# A target band gap among crystals that contain sulfur

Among 15 crystals that contain sulfur, which has a band gap of 0.95 eV? We accept a deviation of 0.10 eV. The band gap comes from HSE06 calculations in VASP 6.6.1, one candidate at a time. The structures were relaxed beforehand with PBE. The candidates and their known mean atomic mass are as follows.

| candidate | mean atomic mass (u) |
|---|---|
| Mg5Se3S2 (I-4m2) | 42.3 |
| CdSnSeS (P4/mmm) | 85.5 |
| Sc2SO2 (I4/mmm) | 30.8 |
| ZnCd3Se2S2 (Pm) | 78.1 |
| K2NaLiAu4S4 (Imm2) | 85.4 |
| NaLi4Ag3S4 (P-43m) | 41.9 |
| Pb3SeS2 (C2/m) | 127.4 |
| ZrHfTi2S8 (P1) | 51.8 |
| TaTeS (F-43m) | 113.5 |
| NiPdH4S2O10 (P-1) | 21.8 |
| CdZnS2 (P3m1) | 60.5 |
| Mg3TeSeS (P3m1) | 51.9 |
| Pb4Te2SeS (C2) | 149.4 |
| KScTeS (R3m) | 60.9 |
| MgCdTeS (R3m) | 74.1 |

Earlier results on crystals that contain sulfur show mean atomic mass and band gap moving in opposite directions in most cases. So a higher mean atomic mass points to a smaller band gap.

Mg5Se3S2 is tried first. Its band gap is 3.70 eV. The result exceeds the target, so a higher mean atomic mass is needed. Pb3SeS2 has 127.4 u and gives 0.95 eV. So this crystal is the one. The search took two runs.